At which pressure does the volume per atom of Sr2NbWO6 (P4/m) reach 12.03 Å³, within 0.03 Å³? We answer this with LDA calculations in GPAW. Our calculations admit no settings other than 0, 4, 8 and 12 GPa.

We start the search at 12 GPa, which gives 11.64 Å³. So far the value is too low. Given that pressure lowers the volume per atom, the search turns to 8 GPa, where the calculation yields 11.84 Å³.

From a linear estimate through the last two points, the target lies at about 4.2 GPa. At 4 GPa, the closest available setting, the calculation gives 12.05 Å³. The result is close enough to the target of 12.03 Å³, so no further run is needed.